## Searching among crystals of space group P3m1 that contain nitrogen for a wanted net spin moment per atom

Out of 10 crystals of space group P3m1 that contain nitrogen, we look for a crystal whose net spin moment per atom comes to 0.31 μB, allowing 0.03 μB. Its net spin moment per atom is computed candidate by candidate with PBEsol in VASP 6.6.1. The volume per atom of every candidate is already known from earlier calculations, as the following table shows.

| candidate | volume per atom (Å³) |
|---|---|
| EuSiN2 | 13.5 |
| Zr2TiMoN4 | 10.9 |
| MnSnBiN | 21.2 |
| ZrNb4CrN6 | 10.3 |
| TaCrRu2N4 | 9.8 |
| MnSnAsN | 17.8 |
| VWN2 | 11.1 |
| NbCrN2 | 11.4 |
| MnSnPN | 16.1 |
| MnSnSbN | 20.1 |

In earlier results for crystals of space group P3m1 that contain nitrogen, a larger volume per atom has mostly been accompanied by a larger net spin moment per atom. We use this trend to decide which of the candidates to examine. Taking MnSnAsN first, we obtain 0.67 μB. Because the last value is too high, the next candidate should have a smaller volume per atom. EuSiN2, at 13.5 Å³, is chosen and yields 1.74 μB. Contrary to the rule of thumb, EuSiN2 takes us further from the target. The volume per atom evidently does not decide everything, and we carry on. Since the value lies above the target, we turn to a crystal with a smaller volume per atom, namely TaCrRu2N4 with 9.8 Å³, and obtain 0.20 μB. Drawing a straight line through the two latest results, we expect the target near a volume per atom of 10.1 Å³. The closest remaining candidate is ZrNb4CrN6 (10.3 Å³), which yields 0.16 μB. With ZrNb4CrN6, the value moved away from the target rather than toward it. This shows that the volume per atom is not the only factor, and the search goes on. Being below the target, the result points toward a larger volume per atom, so we calculate NbCrN2 (11.4 Å³) and find 0.32 μB. Because this result meets the target of 0.31 μB within the tolerance, this crystal is the one the search was after.